The aim is to find the pressure at which Ga3InO6 (Cm) has a lattice parameter c of 5.9559 Å within 0.0030 Å, using PBE calculations in Quantum ESPRESSO 7.5. Runs are available only at 0, 2.5, 5 and 7.5 GPa.

The first run, at 0 GPa, gives 6.0019 Å.
The result so far is too high. Since pressure usually shortens the lattice parameters, the next run uses 2.5 GPa, which gives 5.9769 Å.
A linear estimate from the last two runs puts the target near 4.6 GPa. The closest setting available is 5 GPa, and it yields 5.9546 Å.
This is within the tolerance, and the search ends.

The following table gives every run in the sequence in which it was carried out.

<table>
<tr><th>pressure (GPa)</th><th>c (Å)</th></tr>
<tr><td>0</td><td>6.0019</td></tr>
<tr><td>2.5</td><td>5.9769</td></tr>
<tr><td>5</td><td>5.9546</td></tr>
</table>